Target: a density of 5.67 g/cm³ for SrCd3F8 (Pm-3m), within 0.02 g/cm³. Setting: pressure. Method: PW91 in SIESTA. Calculations are available only at 0, 2, 4, 6 and 8 GPa.

At 0 GPa, the result is 5.55 g/cm³.

The current result is too low. It is known that pressure raises the density. The search therefore moves to 2 GPa, which gives 5.66 g/cm³. The tolerance is met, and the search ends here.